Finding the shear strain between [110] and [001] at which MgO (rock salt) reaches a target minimum direct gap

The task is to bring the minimum direct gap of MgO (rock salt) to 4.397 eV, within 0.010 eV, by changing the shear strain between [110] and [001]. Each run is a PBEsol calculation in SIESTA. Only a fixed set of settings can be used. These are 0, +1.8, +3.6 and +5.4 %.

We begin with 0 % and obtain 4.437 eV. The first run used the setting at one end of the range, and its result was too high. Only settings on one side remain. The next run uses +3.6 % and gives 4.285 eV.

The runs at 0 % and +3.6 % bracket the target. The next run is at +1.8 %, in between. The result is 4.364 eV. There is no setting between 0 % and +1.8 %. The target, 4.397 eV, falls between their results, but neither is close enough. The best we can do is +1.8 %, which gives 4.364 eV. If the value changed linearly between the two, it would reach the target at about +1.0 %.